Here the task is to find the pressure that brings the lattice parameter c of GaGe2SbTe5 (P3m1) to 16.256 Å, with a tolerance of 0.030 Å. The runs are done with rev-vdW-DF2 in VASP 6.6.1. I can only run the calculation at 0, 1, 2, 3 and 4 GPa, so I will restrict the search to these settings.

Starting at 0 GPa, I find 16.770 Å. The value so far is too high. Since pressure usually shortens the lattice parameters, I move to 1 GPa, which gives 16.586 Å. If the value changed linearly, the target would be reached at about 2.8 GPa. The closest available setting is 3 GPa. It gives 16.337 Å. A linear estimate based on the last two runs points to about 3.7 GPa. At 4 GPa, the nearest available setting, the result is 16.242 Å. That meets the target 16.256 Å within the tolerance, and I stop.